The question here is at which strain along [100] under uniaxial stress the volume per atom of Al5As3P2 (I-4m2) reaches 22.00 Å³, within 0.02 Å³, and calculations with PBEsol in VASP are used to answer it. The calculations, however, can be carried out only at the settings -2, -1, 0, +1 and +2 %, and the answer must therefore be sought among these values.

A first calculation at 0 % yields 21.90 Å³.

It is known that stretching a crystal usually gives it more volume. With the current value too low, this fixes the side on which the search must continue, and the run with +1 % returned 22.00 Å³.

With this value inside the tolerance, the search comes to an end.